Finding a crystal with a set minimum direct gap among crystals of space group Pnnm

The search covers 10 crystals of space group Pnnm. Target: a minimum direct gap of 1.45 eV, within 0.20 eV. Each candidate is calculated in turn, with HSE06 in VASP. Before these calculations, each structure was relaxed with PBEsol. The mean atomic mass of all candidates is already at hand:

| candidate | mean atomic mass (u) |
|---|---|
| CaCl2 | 37 |
| RuS2 | 55 |
| FeS2 | 40 |
| InS | 73 |
| MgCl2 | 32 |
| SrCl2 | 53 |
| RuAs2 | 84 |
| RuP2 | 54 |
| OsAs2 | 113 |
| LiCuS2 | 34 |

Among crystals of space group Pnnm, a higher mean atomic mass mostly goes with a smaller minimum direct gap. Earlier results show this. The choice of candidate follows it.

Candidate one is RuP2. Result: 1.80 eV. Too high. InS, with a higher mean atomic mass of 73 u, comes next. It yields 2.34 eV. Against expectation, InS moved the result away from the target. The mean atomic mass does not explain everything. Since the value was too high, the next candidate needed a higher mean atomic mass. We took RuAs2 (84 u), which gave 1.42 eV. RuAs2 gives 1.42 eV. This meets the target, after three runs.